Search over pressure for a target change in volume per atom of Al4In2Sb5N (P3m1)

Goal: a change in volume per atom of −5.7 % (tolerance 0.4 %) for Al4In2Sb5N (P3m1), by adjusting the pressure. Method: LDA in SIESTA. My runs are restricted to a fixed set of settings, namely 1.5, 3, 4.5 and 6 GPa.

I started at 6 GPa and obtained −8.7 %.

I started at the end of the available range and got a value that was too low. That leaves only the settings on one side, and I continued with 4.5 GPa, which gave −6.8 %.

A straight line through the last two runs reaches the target at about 3.6 GPa. The nearest available setting is 3 GPa, which gave −4.8 %.

I found no setting that gives −5.7 % within the tolerance. The settings 3 GPa and 4.5 GPa are adjacent, and their results lie on either side of the target without reaching it. Of the two, 3 GPa comes closest with −4.8 %. Interpolating linearly, the target would be reached at about 3.7 GPa.